## Screening of crystals of space group R-3m for a chosen density

The task was to identify, among 13 crystals of space group R-3m, a crystal with a density of 5.11 g/cm³ ± 0.20 g/cm³. I calculated candidates one by one using PBE in CP2K 2026.2. The table below lists the mean atomic mass of each candidate, which was already known.

```
candidate   mean atomic mass (u)
CoPtSi4                       61
As                            75
ZrHfN2                        74
CoPdSi2Ge2                    61
SrAu4P2                      134
NbW4                         166
CoRuSi4                       45
FeO                           36
NaCoO2                        28
ZrTaGe2                      104
Hg2TeS                       140
GaCuF4                        35
ScTiH4                        16
```

I guide the choice by a trend seen in earlier results for crystals of space group R-3m: those with a higher mean atomic mass mostly have a higher density.

1. I began with FeO, whose density I calculated as 6.08 g/cm³.
2. To bring the value down, I picked NaCoO2, with a lower mean atomic mass (28 u), and got 4.84 g/cm³.
3. To bring the value up, I picked GaCuF4, with a higher mean atomic mass (35 u), and got 4.99 g/cm³.

With this result inside the tolerance, I have found the crystal, after three runs.